Among 12 crystals that contain bismuth, we seek one whose longitudinal speed of sound is 2.5 km/s, within 0.1 km/s. Calculations with PET-OMAD-S in UPET check the candidates one at a time.

Here are the candidates with their mean atomic mass, which is already known.

<table>
<tr><th>candidate</th><th>mean atomic mass (u)</th></tr>
<tr><td>SrAl2Bi2 (P6_3/mmc)</td><td>112</td></tr>
<tr><td>InNiBi (half-Heusler)</td><td>127</td></tr>
<tr><td>Tl3BiSe3 (R3m)</td><td>151</td></tr>
<tr><td>LuBi2ClO4 (P4/mmm)</td><td>87</td></tr>
<tr><td>BaBi3 (Cu3Au type)</td><td>191</td></tr>
<tr><td>LuYBiAs (R3m)</td><td>137</td></tr>
<tr><td>InBiS3 (R3c)</td><td>84</td></tr>
<tr><td>GePbBi2Te5 (P1)</td><td>148</td></tr>
<tr><td>In5Bi2AsP2 (Cm)</td><td>113</td></tr>
<tr><td>LiBiSe2 (R-3m)</td><td>93</td></tr>
<tr><td>Ca2Mg4Bi3Sb (P3m1)</td><td>93</td></tr>
<tr><td>Bi2TeO2 (I4/mmm)</td><td>116</td></tr>
</table>

Earlier results for crystals that contain bismuth show a pattern. Those with a higher mean atomic mass mostly have a lower longitudinal speed of sound. This guides the choice of the next candidate.

Tl3BiSe3 comes first. It gives 2.0 km/s. That is too low. So the next crystal should have a lower mean atomic mass. We pick InNiBi, with 127 u. It gives 3.5 km/s. A linear estimate points to a mean atomic mass near 143 u. The nearest remaining candidate is GePbBi2Te5, with 148 u. Its result is 2.6 km/s. That is close enough to 2.5 km/s. The search among the crystals ends here.